We look for the pressure at which Ta2W2MoN5 (C2) has a mean nearest-neighbour distance of 2.2078 Å. A difference of 0.0008 Å is allowed. The runs use PET-OMat-S in UPET. The available settings are 0, 2, 4, 6 and 8 GPa. Runs at any other setting are not possible.

Our first calculation is at 8 GPa. It yields 2.1919 Å. From physics we know that pressure usually brings the atoms closer together. The current value is too low, so we move to 4 GPa. The result is 2.1997 Å.

Fit a straight line to the last two points. It predicts the target at about -0.2 GPa. So we try 0 GPa, which gives 2.2079 Å. It is within the tolerance. So three runs were enough to reach the target.